Finding the pressure that gives CrWCN (I-4m2) the wanted density

I want to find the pressure at which CrWCN (I-4m2) has a density of 11.66 g/cm³, to within 0.01 g/cm³. The runs use PBEsol in Quantum ESPRESSO. The calculations can be set up at 0, 2, 4 and 6 GPa, and at no other settings.

First run: at 6 GPa, the value is 11.80 g/cm³. So far the result is too high. It is known that pressure raises the density. That points to 4 GPa as the next setting, and it gives 11.73 g/cm³. The straight line through the two latest points crosses the target at roughly 2.0 GPa. At 2 GPa, the nearest setting, the value is 11.66 g/cm³. That is close enough to the target of 11.66 g/cm³, and the search stops after three runs.